Among 10 crystals of space group R-3m, I looked for one with a density of 22.52 g/cm³ to within 0.40 g/cm³, running r2SCAN in the unnamed plane-wave code on one candidate after the other. The mean atomic mass is already known for every candidate and is listed below.

```
candidate	mean atomic mass (u)
Sc2C	34.0
P	31.0
Os	190.2
Te	127.6
Ta	180.9
Mg2SO	24.2
GePbSe2	109.4
NaTiO2	25.7
LaAgS2	77.7
Ti	47.9
```

Among crystals of space group R-3m, a higher mean atomic mass has mostly gone with a higher density in earlier results, so the next candidate is chosen accordingly. The search begins with LaAgS2, which gives 5.54 g/cm³. The result is below the target, so I moved to a crystal with a higher mean atomic mass, namely Os at 190.2 u. It gives 22.49 g/cm³. With this result inside the tolerance, the search is complete after two runs.